We look for the biaxial strain in the (001) plane that brings the mean nearest-neighbour distance of NbVO5 (Cm) to 1.785 Å. A deviation of 0.001 Å is allowed. The method is PBEsol, in SIESTA. Runs are possible only at -1.6, -0.8, 0, +0.8 and +1.6 %.

We begin at 0 % and get 1.772 Å. At this point the value is too low. The next setting follows from a known fact: stretching a crystal usually moves its atoms apart. So we take +1.6 %. This gives 1.784 Å. The result is close enough to 1.785 Å. The search ends after two runs.